In this example we search among 8 crystals with the rock-salt structure. The goal is a minimum direct gap of 3.58 eV, within 0.20 eV. We run B3PW91 calculations in PySCF, one candidate after another. The crystal structures were relaxed before these calculations. This was done with another method, PBEsol. Before starting, look at the mean atomic mass. The table gives it for all candidates.

| candidate | mean atomic mass (u) |
|---|---|
| YN | 51.5 |
| PbTe | 167.4 |
| KI | 83.0 |
| SrSe | 83.3 |
| PbSe | 143.1 |
| CsF | 76.0 |
| BaSe | 108.2 |
| KCl | 37.3 |

The mean atomic mass is a good guide here. For crystals with the rock-salt structure, earlier results show that a higher mean atomic mass mostly means a smaller minimum direct gap. We choose candidates with this in mind. The search starts at KCl. There the minimum direct gap is 7.04 eV. The value lies above the target. The next candidate should have a higher mean atomic mass. SrSe has 83.3 u, and it gives 4.33 eV. A linear estimate from the last two results places the target near a mean atomic mass of 96.0 u. The closest remaining candidate is BaSe, at 108.2 u, giving 3.50 eV. So this crystal matches the target of 3.58 eV. We can stop the search now.